The task is to find, among 12 crystals of space group P-6m2, a crystal whose maximum atomic spin moment is 0.88 μB within 0.02 μB. Each candidate is calculated in turn with PBE+D3(BJ), using GPAW.

From earlier calculations, the candidates have the following mean nearest-neighbour distances:

```
candidate	mean nearest-neighbour distance (Å)
VWO4	2.000
VSnTe2S2	2.659
TaReSe2S2	2.491
TiReSe2S2	2.466
VWSe4	2.508
VAlTe4	2.740
VInTe4	2.845
NbVSe2S2	2.478
VGaTe4	2.753
VSbTe4	2.865
VMoSe4	2.504
TaReSe4	2.551
```

For crystals of space group P-6m2, earlier results link mean nearest-neighbour distance and maximum atomic spin moment: where the mean nearest-neighbour distance is larger, the maximum atomic spin moment is mostly larger. This trend guides the choice. Starting with TaReSe2S2, the maximum atomic spin moment comes out as 0.29 μB. This is too low, so the next candidate has a larger mean nearest-neighbour distance: VSbTe4, at 2.865 Å. It gives 0.87 μB. This crystal is the one sought, and the search ends.